This search looks for the share of Se replaced by O at which the band gap of Sn3Se4S2 (single layer) equals 1.543 eV, with a tolerance of 0.010 eV. The calculations are done with PBE in CP2K 2026.2. Only the settings 0, 25, 50, 75 and 100 % can be computed.

Starting at 75 %, the calculation returns 1.574 eV.

The value is above the target, but the direction of change is not yet known. At 100 %, a second run gives 2.387 eV.

The result went the wrong way, so the next setting, 25 %, lies on the other side. It gives 1.155 eV.

By a linear estimate from the two most recent runs, the target lies at about 49 %. At 50 %, the nearest available setting, the result is 1.547 eV.

This meets the tolerance. The search is complete.